Target: a lattice parameter a of 16.12 Å (tolerance 0.04 Å) for Ga4Se3S (Cm), to be reached by adjusting the share of Se replaced by Te. Method r2SCAN+D3(BJ), code unnamed. Only the settings 0, 33.3, 66.7 and 100 % are available for runs.

A first calculation at 66.7 % yields 16.60 Å. This is above the target. One run does not show which way to go, so a second run is made at 100 %. It gives 16.80 Å. The last step went in the wrong direction, so the next run is at 0 %, on the other side. It gives 16.09 Å. At 0 %, the result is 16.09 Å, which meets the target of 16.12 Å. This took three runs.